The aim is to find which of 13 crystals that contain caesium has a Young's modulus of 10.40 GPa, within 0.90 GPa. The Young's modulus is calculated with PBE in the unnamed code, one candidate at a time. The table below lists the volume per atom of each candidate, taken from earlier calculations.

| candidate | structure | volume per atom (Å³) |
|---|---|---|
| Cs2RbBr3 | I4/mmm | 48.2 |
| CsRbPtBr3Cl3 | R3m | 33.9 |
| CsF | rock salt | 28.6 |
| Cs3La3Si2Br4 | Cc | 42.0 |
| Cs2RbI3 | I4/mmm | 58.1 |
| Cs2RbCl3 | I4/mmm | 42.2 |
| Cs3KPt2C4 | P3m1 | 28.9 |
| Cs2RbF3 | I4/mmm | 27.1 |
| Cs2PtBr3Cl3 | R3m | 35.5 |
| Cs3La3Si2Cl4 | Cc | 39.2 |
| CsInWMoO8 | P3m1 | 21.6 |
| CsLiCrO4 | F-43m | 19.9 |
| Cs2CoNiCl6 | P-3m1 | 28.2 |

In earlier results for crystals that contain caesium, those with a larger volume per atom mostly had a lower Young's modulus. The search relies on this trend when choosing candidates. The first calculation is made for Cs2RbCl3 and yields 16.50 GPa. The result lies above the target, so the search turns to Cs2RbBr3, whose volume per atom of 48.2 Å³ is larger. Its calculated value is 13.89 GPa. A linear estimate from the last two results suggests a volume per atom of roughly 56.2 Å³. The closest remaining candidate is Cs2RbI3 (58.1 Å³), which yields 10.86 GPa. This is close enough to the target of 10.40 GPa, and the search among the crystals ends here.